Aim: find the biaxial strain in the (001) plane at which Zn2TeS (P-4m2) has a phonon-limited hole mobility at 300 K in the strained plane of 162 cm²/(V s), within 5 cm²/(V s). Calculations with PBEsol in Quantum ESPRESSO. The mobility also draws on other calculations: HSE06 bands from VASP, and GGA electron–phonon couplings from Quantum ESPRESSO. Settings that can be run are limited to 0, +1.2, +2.4 and +3.6 %.

Starting at 0 %, the result is 223 cm²/(V s). The starting setting was the end of the available range, and its value was too high. The search can move in one direction only. Next: +2.4 %, giving 165 cm²/(V s). That meets the target 162 cm²/(V s) within tolerance. Search stopped after two runs.